## The band gap of crystals of space group P6_3mc that contain selenium and the choice of a crystal

We now seek, among 8 crystals of space group P6_3mc that contain selenium, a crystal with a band gap of 2.467 eV, allowing 0.100 eV. The band gap is obtained with GLLB-SC in GPAW for one candidate after another. The crystal structures had been relaxed beforehand with another method, PBE.

For every candidate the mean atomic mass is already known, and the table below lists it.

| candidate | mean atomic mass (u) |
|---|---|
| MgHgSe2 | 95.71 |
| MgBeSe2 | 47.81 |
| MgCdSe2 | 73.66 |
| Mg3Te2Se | 67.85 |
| Zn2SeS | 60.45 |
| MgZnSe2 | 61.91 |
| MgCd2Se3 | 81.01 |
| Cd3Te2Se | 111.90 |

In earlier results for crystals of space group P6_3mc that contain selenium, the crystals whose mean atomic mass is higher mostly have a band gap that is smaller. This trend guides the choice.

1. First we calculate MgBeSe2, which gives 4.550 eV.
2. Since the value is too high, the next candidate is MgCd2Se3, with a higher mean atomic mass of 81.01 u. Its result is 2.104 eV.
3. The two latest results, taken on a straight line, point to a mean atomic mass of roughly 76.08 u. We choose MgCdSe2, whose mean atomic mass of 73.66 u is the nearest remaining, and obtain 2.525 eV.

Since the result is within the tolerance, the search has found its crystal.